This search addresses the share of Te replaced by S at which Sb4Te3Se3 (P2/m) attains a mean nearest-neighbour distance of 2.8954 Å (tolerance 0.0080 Å), using VASP at the PBE+D3(BJ) level. No settings other than 0, 33.3, 66.7 and 100 % were available for the calculations.

A value of 2.8144 Å results from the initial calculation at 33.3 %. Being too low, this value is followed by a second run at 66.7 %, which is needed to determine the direction of change and gives 2.7705 Å. As the value moved away from the target, the search is turned around, and the next run at 0 % yields 2.9004 Å. The result falls within the tolerance, and the search was terminated at this point.

The following table gives all runs described above, in the sequence in which they were carried out.

| share replaced (%) | mean nearest-neighbour distance (Å) |
|---|---|
| 33.3 | 2.8144 |
| 66.7 | 2.7705 |
| 0 | 2.9004 |